I searched for the pressure at which the density of ZrTi2MoN4 (R3m) is 6.811 g/cm³, give or take 0.007 g/cm³, using PBE in VASP. The setup allows runs at 0, 1.5, 3 and 4.5 GPa, but not at any other setting.

The run at 3 GPa came first, with 6.867 g/cm³.

With the current value too high, and given that pressure raises the density, the sensible next step was 0 GPa. It produced 6.795 g/cm³.

The results at 0 GPa and 3 GPa bracket the target, so 1.5 GPa came next. That gave 6.831 g/cm³.

Neither of the adjacent settings 0 GPa and 1.5 GPa gets within the tolerance, although 6.811 g/cm³ lies between what they give. The best of them is 0 GPa, with 6.795 g/cm³. By linear interpolation the target would be reached at about 0.7 GPa, which is not one of the available settings.

All of the runs above are collected here in the order I ran them.

```
pressure (GPa)  density (g/cm³)
3                         6.867
0                         6.795
1.5                       6.831
```